Finding the share of O replaced by S that sets the formation energy of ZrHfO4 (Cmmm)

Goal: find the share of O replaced by S that gives ZrHfO4 (Cmmm) a formation energy of −1.89 eV/atom, to within 0.10 eV/atom. Each run is a PBE calculation in Quantum ESPRESSO 7.5. The search is limited to 0, 25, 50, 75 and 100 %. Runs at other settings are not possible.

The first run, at 100 %, gives −1.46 eV/atom.

The first run used an end setting and gave a value that was too high. Only settings on one side remain. The next is 75 %, which gives −1.89 eV/atom.

That is close enough to −1.89 eV/atom. The search stops after two runs.